The pressure is varied for AlBSbP (P3m1). The aim is an isotopically pure lattice thermal conductivity at 300 K of 79.8 W/(m K), with a tolerance of 0.4 W/(m K). VASP computes each run with PBEsol. The search is limited to the settings 3, 6, 9 and 12 GPa.

A run at 9 GPa comes first. It returns 72.4 W/(m K). This is too low. One run does not show which way to go. A second run at 12 GPa gives 59.5 W/(m K). A linear estimate puts the target at about 7.3 GPa. The closest setting we can use is 6 GPa. This yields 79.6 W/(m K). The target of 79.8 W/(m K) is met within the tolerance. The search stops here.